The aim is to find the pressure for which In3CuAg2Au9 (P3m1) has a lattice parameter a of 4.59 Å, to within 0.01 Å. Calculations with MACE-MPA-0, carried out in MACE 0.3.16, serve this purpose. Results can be obtained at 0, 2, 4, 6 and 8 GPa, and at no other settings.

The starting point is 0 GPa, which gives 4.62 Å. The result so far is too high. The relation that pressure usually shortens the lattice parameters determines the side on which the search continues, and the calculation at 4 GPa yields 4.56 Å. A linear estimate based on the last two results places the target near 2.0 GPa. The run is therefore made at 2 GPa, the closest available setting, and yields 4.59 Å. The result is therefore close enough to the target of 4.59 Å, and the search ends after three runs.